### Tuning the mean nearest-neighbour distance of BaAl2Si2 (Pnma) by biaxial strain in the (001) plane

At which biaxial strain in the (001) plane does the mean nearest-neighbour distance of BaAl2Si2 (Pnma) reach 2.653 Å, within 0.001 Å? PET-OMAD-S calculations in UPET answer this. Calculations are available only at -2.25, -1.5, -0.75 and 0 %.

The search begins at 0 % with a result of 2.663 Å.

The value so far is too high. Since stretching a crystal usually moves its atoms apart, the next run uses -1.5 %, which gives 2.653 Å.

The result meets the target of 2.653 Å within the tolerance. The search is complete.